Search for a target formation energy among crystals that contain magnesium

The formation energy of 9 crystals that contain magnesium is calculated one candidate after another with r2SCAN in VASP, until one is within 0.09 eV/atom of -2.48 eV/atom. From earlier calculations, the mean nearest-neighbour distance of each candidate is known. The values are given in the following table.

| candidate | mean nearest-neighbour distance (Å) |
|---|---|
| Ca2Mg4Bi3Sb (P3m1) | 2.979 |
| MgZnSiO4 (Cm) | 1.731 |
| MgTiInC (P-6m2) | 2.386 |
| Mg3ZnSi2Ge2O12 (P1) | 1.747 |
| MgZnS2 (R3m) | 2.362 |
| Mg4CdO5 (I-4m2) | 1.997 |
| MgZn5TeSe3S2 (Pm) | 2.413 |
| MgAlMo4 (C2/m) | 2.677 |
| MgHf4ZnO10 (Amm2) | 2.007 |

For crystals that contain magnesium, earlier results indicate that the formation energy is mostly higher when the mean nearest-neighbour distance is larger. This rule guided the next choice.

The first calculation is for Mg3ZnSi2Ge2O12 and gives -2.58 eV/atom.

The value is under the target. Next is Mg4CdO5, whose mean nearest-neighbour distance is larger, at 1.997 Å. The result is -2.54 eV/atom.

This crystal is therefore the one that was looked for.